Let's find a crystal among 12 crystals of space group Amm2 whose volume per atom is 16.49 Å³, within 0.60 Å³. We run GPAW with r2SCAN on one candidate at a time. We don't have to calculate the mean atomic mass. It is already known for all candidates:

\begin{tabular}{lr}
\hline
candidate & mean atomic mass (u) \\
\hline
NaLiMg2F6 & 19.3 \\
SrLaAuSi3 & 84.6 \\
ZrTi3Si8 & 38.3 \\
Ti3MoSi8 & 38.7 \\
Cu8SbAs3 & 71.2 \\
ZnHg3TeSe2S & 123.1 \\
ZrHf3Si8 & 70.9 \\
Mg4TeS3 & 40.1 \\
BaLaAuSi3 & 92.9 \\
CaLaAuSi3 & 76.7 \\
Li3AgPd2H4 & 34.6 \\
Sr2TiPbO6 & 52.6 \\
\hline
\end{tabular}

For crystals of space group Amm2, earlier results suggest that a higher mean atomic mass mostly goes with a larger volume per atom. That tells us which candidate to try. Starting with Ti3MoSi8, the volume per atom is 14.14 Å³. This is below the target. The next crystal is Sr2TiPbO6, whose mean atomic mass of 52.6 u is higher. It gives 13.79 Å³. Sr2TiPbO6 doesn't follow the rule of thumb, since its result lies further from the target. So there is more to it than the mean atomic mass. With the value below the target, ZrHf3Si8 is tried next for its higher mean atomic mass of 70.9 u. The result is 16.41 Å³. This is the one, so we stop the search here.